The question is at which biaxial strain in the (100) plane the mean nearest-neighbour distance of Ga2SbAs (Pmm2) reaches 2.516 Å, within 0.003 Å. I answered it with PBE calculations in VASP 6.6.1. For this one, runs can be done at -2.4, -1.2, 0, +1.2 and +2.4 % and nowhere in between.

The first run, at 0 %, gives 2.551 Å.

The value so far is too high. Since stretching a crystal usually moves its atoms apart, the next setting to try is -1.2 %, and that gives 2.534 Å.

A straight line through the last two runs reaches the target at about -2.5 %. The nearest available setting is -2.4 %, which gives 2.516 Å.

That meets the target within the tolerance, and the search ends here.

Below is a summary of every calculation mentioned above, listed in the order it was done.

| strain (%) | mean nearest-neighbour distance (Å) |
|---|---|
| 0 | 2.551 |
| -1.2 | 2.534 |
| -2.4 | 2.516 |